### Pressure required for a target lattice parameter c of ZrTiTa2Si2 (Amm2)

At which pressure does the lattice parameter c of ZrTiTa2Si2 (Amm2) reach 12.1980 Å, within 0.0100 Å? Calculations with PET-MAD-S 1.6 in UPET answer this. Runs can be performed at 0, 3, 6, 9 and 12 GPa and at no other setting.

Starting at 6 GPa gives 12.1348 Å.

So far the value is too low, and pressure usually shortens the lattice parameters. This points to 0 GPa, which gives 12.2731 Å.

A straight line through the last two runs reaches the target at about 3.3 GPa. The nearest available setting, 3 GPa, gives 12.2002 Å.

The target 12.1980 Å is met within the tolerance, which ends the search after three runs.